Among 12 films with (110) faces that contain platinum, which one reaches a work function of 3.4 eV within 0.1 eV? PBE calculations in the unnamed plane-wave code test one candidate at a time.

From earlier calculations, the candidates have the following values of mean nearest-neighbour distance:

| candidate | crystal structure | film | mean nearest-neighbour distance (Å) |
|---|---|---|---|
| Pd4Pt2Si2Ge(110) | Amm2 | 6.9 Å | 2.39 |
| Ti3Ni2PtGe6(110) | – | 10 Å, Pt at the surface | 2.48 |
| Hf4CuAuPt2(110) | – | 9 Å, Au at the surface | 2.79 |
| CuAuPtRu(110) | Pmm2 | 9.0 Å | 2.59 |
| Hf4ZnCuPt2(110) | – | 9 Å, Zn at the surface | 2.79 |
| FeHgPt2(110) | P4/mmm | 6.1 Å | 2.67 |
| PtW3Si3Ge2(110) | – | 14 Å, Pt at the surface | 2.61 |
| Ni2PdPt(110) | Pmmm | 6.5 Å | 2.59 |
| Y2ZnPt(110) | P4/mmm | 7.5 Å | 2.97 |
| YPtSb(110) | half-Heusler | 9.2 Å | 2.77 |
| ZrPtSn(110) | half-Heusler | 11.3 Å | 2.72 |
| Li2PtSb(110) | F-43m | 4.5 Å | 2.59 |

For films with (110) faces that contain platinum, earlier results link a larger mean nearest-neighbour distance to a smaller work function in most cases. The choice of the next candidate follows this trend. The search starts with Hf4ZnCuPt2(110), which gives 4.2 eV. The value is too high. With a larger mean nearest-neighbour distance of 2.97 Å, Y2ZnPt(110) is next and gives 3.4 eV. This crystal meets the target of 3.4 eV within the tolerance and is the one that was looked for.